This section asks one question. What pressure gives Mg3GeO4 (Cm) a band gap of 3.29 eV, within 0.01 eV? Runs with HSE06@PBE in GPAW settle it. These calculations start from structures relaxed beforehand with rev-vdW-DF2. Only the settings 0, 3, 6 and 9 GPa are available for runs.

At 0 GPa, the first run yields 2.99 eV. The search started from an extreme setting. That run gave a value that was too low. All remaining settings therefore lie on one side. The next choice was 3 GPa, which gave 3.11 eV. The step helped but was too small. Going on to 9 GPa gives 3.29 eV. This matches the target within the tolerance, so the search ends after three runs.